The aim is to find which of 11 crystals that contain tin has a shear modulus of 69.16 GPa, within 3.00 GPa. The shear modulus is calculated for one candidate at a time with PET-OMat-S in UPET 0.3.1. The table below lists the mean nearest-neighbour distance of each candidate, taken from earlier calculations.

```
candidate,structure,mean nearest-neighbour distance (Å)
Ag2PdSn,P3m1,2.80
ZrMn2SnO6,R3,2.08
Si5SnN8,Pm,1.76
NiCuPdSn,Pmm2,2.69
Ag2Au3Pd4Sn3,P-3m1,2.80
La2ZnAg2Sn,Pc,2.86
Ge2Sn5C3,Imm2,2.31
SnC,P6_3mc,2.20
Ti2NiSn,Ama2,2.59
BeCu2SnSe4,Aem2,2.33
TaSnS8,P422,2.23
```

Earlier results for crystals that contain tin show that those with a larger mean nearest-neighbour distance mostly have a lower shear modulus. This was used to guide the choice.

The first calculation is for Ag2Au3Pd4Sn3 and gives 11.80 GPa.

The value is below the target, and ZrMn2SnO6, with a smaller mean nearest-neighbour distance of 2.08 Å, is tried next. It gives 70.77 GPa.

With this result the search is complete: this crystal is the one required.